# Dependence of the volume per atom of ZnCdO2 (P3m1) on pressure

Calculations with Quantum ESPRESSO at the PBEsol level are used to find the pressure at which ZnCdO2 (P3m1) has a volume per atom of 13.91 Å³ ± 0.09 Å³. No runs are provided outside the set 0, 5, 10 and 20 GPa.

At 5 GPa, the first calculation yields 13.33 Å³.

The current value is too low. Since pressure lowers the volume per atom, the next setting is 0 GPa, which gives 13.87 Å³.

This value meets the target within the tolerance, and the search is finished after two runs.